### Finding the strain along [0001] under uniaxial stress at which CdZnS2 (P3m1) reaches a wanted minimum direct gap

We look for the strain along [0001] under uniaxial stress at which CdZnS2 (P3m1) has a minimum direct gap of 1.270 eV (to within 0.007 eV), using PBEsol in GPAW. Runs can be performed at -1, 0, +1 and +2 %, but not at any intermediate setting.

We start at +2 %, which gives 1.121 eV.

Our first choice was an extreme setting, and its result was too low. All remaining candidates therefore lie on one side, and +1 % comes next, with a result of 1.176 eV.

The last two runs suggest, on a straight line, a setting of about -0.7 %. We use -1 % and get 1.267 eV.

This is within the tolerance, so the search ends here after three runs.